### Search for a target band gap among crystals of four elements

Among 13 crystals of four elements, a crystal is sought whose band gap equals 1.632 eV, within 0.100 eV. Each candidate is calculated in turn with HSE06 in VASP.

For all candidates, the mean atomic mass is known already, as listed here.

```
candidate   structure  mean atomic mass (u)
AlGaAu2Se4        I-4                100.82
Lu3Si5N9O        Pbcm                 44.86
AlCuHg2Se4        I-4                100.95
Y2Cu3BiO6        C2/m                 56.12
SiSnPb2P4         I-4                 85.64
Ti2SnPbO6        I4mm                 51.76
Zn2GaAgS4        Ama2                 54.57
MgBeHg2Te4       P3m1                118.11
MgIn2SnAs4      I-42m                 84.04
Ba2ZrTiO6      P4/mmm                 50.97
Na4P3C4N         Pmm2                 20.58
LaAlAg2O4        C2/m                 55.70
Cu2HgSnTe4       Aem2                119.60
```

For crystals of four elements, earlier results indicate that the band gap is mostly smaller where the mean atomic mass is higher. This trend guides the choice.

The first candidate is AlCuHg2Se4, with a calculated band gap of 0.873 eV.

Since the result falls short of the target, the next candidate is MgIn2SnAs4, with a lower mean atomic mass of 84.04 u. Its result is 0.900 eV.

A lower mean atomic mass is needed after this low result, and Y2Cu3BiO6, at 56.12 u, is calculated next, giving 3.690 eV.

The search ended without a match. Based on the results gathered and the rule that guided the search, the wanted crystal was expected to have a mean atomic mass between 56.12 u and 84.04 u, yet none of the untried candidates fell within that range. The closest result was that of MgIn2SnAs4, at 0.900 eV.